This search looks for the biaxial strain in the (100) plane at which Zr2TiMoN4 (P2/m) has a density of 7.558 g/cm³, within 0.020 g/cm³. Each run uses PBEsol in VASP 6.6.1. Runs are available only at -1.5, 0, +1.5 and +3 %.

Run one is at 0 % and gives 7.446 g/cm³.

So far the result is too low. Because stretching a crystal usually lowers its density, the search moved to −1.5 %. That run gave 7.567 g/cm³.

The search finished after two runs. The last result is within the tolerance.

An exact value of 7.558 g/cm³ would lie at about −1.39 %, by interpolation between the runs.